To find which of 14 films that contain tungsten reaches a density of states near the Fermi level of 0.530 states/eV per atom within 0.030 states/eV per atom, the density of states near the Fermi level is calculated for one candidate after another with PBEsol in the unnamed plane-wave code. From earlier calculations, the mean nearest-neighbour distance values are as follows.

| candidate | crystal structure | film | mean nearest-neighbour distance (Å) |
|---|---|---|---|
| Ta3WMo2(010) | Amm2 | 4.8 Å | 2.54 |
| TaW3Mo(010) | Fmm2 | 6.7 Å | 2.69 |
| VWN2(100) | Imm2 | 9.8 Å | 2.05 |
| PdPtW(100) | Imm2 | 6.9 Å | 2.62 |
| NbWO4(100) | – | 10 Å, O at the surface | 1.95 |
| Ti2Ta3W5(100) | – | 8 Å, Ti at the surface | 2.66 |
| TiW2CN2(11-20) | P-6m2 | 5.7 Å | 2.05 |
| TaWMo3(010) | Cm | 4.5 Å | 2.56 |
| W4Mo(0001) | R-3m | 4.5 Å | 2.48 |
| NbW(010) | Cmmm | 9.0 Å | 2.72 |
| W3Si5Ge(010) | Fmm2 | 13.7 Å | 2.54 |
| W3Mo(010) | Cmmm | 4.5 Å | 2.58 |
| TiWPC(11-20) | R3m | 6.3 Å | 2.16 |
| NbW2CN2(100) | C2 | 6.1 Å | 2.07 |

Among films that contain tungsten, a larger mean nearest-neighbour distance mostly goes with a higher density of states near the Fermi level, according to earlier results. The search uses this. Run 1 is TaW3Mo(010). Its density of states near the Fermi level is 0.864 states/eV per atom. Too high. The next choice is TiWPC(11-20), whose mean nearest-neighbour distance is smaller at 2.16 Å. It yields 0.710 states/eV per atom. This is too high, so the next candidate has a smaller mean nearest-neighbour distance: VWN2(100), with 2.05 Å. It gives 0.468 states/eV per atom. The straight line through the last two results reaches the target at a mean nearest-neighbour distance of about 2.08 Å, and NbW2CN2(100) (2.07 Å) is closest among those left. It gives 0.491 states/eV per atom. After four runs, no match was found. The results so far and the rule that guided the search place the wanted mean nearest-neighbour distance between 2.07 Å and 2.16 Å, and no untried candidate falls in that range. The closest result was that of NbW2CN2(100), at 0.491 states/eV per atom.